We have 9 crystals that contain lanthanum. We want one with a maximum zone-centre phonon frequency without LO shift of 309.4 cm⁻¹, give or take 30.0 cm⁻¹. Each candidate is calculated separately with PBEsol in VASP. For each candidate, the bulk modulus has been calculated before. These values are collected below.

| candidate | structure | bulk modulus (GPa) |
|---|---|---|
| LaNi2B2C | I4/mmm | 181.20 |
| LiLa2TaO6 | P2_1/c | 103.82 |
| LiLaSi | P6_3/mmc | 58.76 |
| La3AlN | Pm-3m | 71.77 |
| LaHfN2 | R-3m | 200.97 |
| LaAs | rock salt | 71.59 |
| CaLaTiAlO6 | F-43m | 197.57 |
| LaMg7 | P4/mmm | 37.62 |
| LaI3 | P6_3/m | 25.00 |

For crystals that contain lanthanum, a higher bulk modulus mostly goes with a higher maximum zone-centre phonon frequency without LO shift. Earlier results show this. It helps us pick the next candidate.

We start with LaMg7. The calculation gives 239.9 cm⁻¹. The target is higher than this. We move to a crystal with a higher bulk modulus. That is LaAs, at 71.59 GPa. The result is 130.0 cm⁻¹. The result for LaAs is a surprise. It lies further from the target, although the bulk modulus suggested otherwise. The bulk modulus is not the only factor. The search continues. To raise the value, a crystal with a higher bulk modulus is needed. LiLa2TaO6, with 103.82 GPa, gives 726.1 cm⁻¹. A straight line through the last two results puts the target at a bulk modulus of about 81.29 GPa. Of the remaining candidates, La3AlN comes nearest (71.77 GPa), and it gives 323.8 cm⁻¹. Here we have found the crystal we were looking for. No more candidates need checking.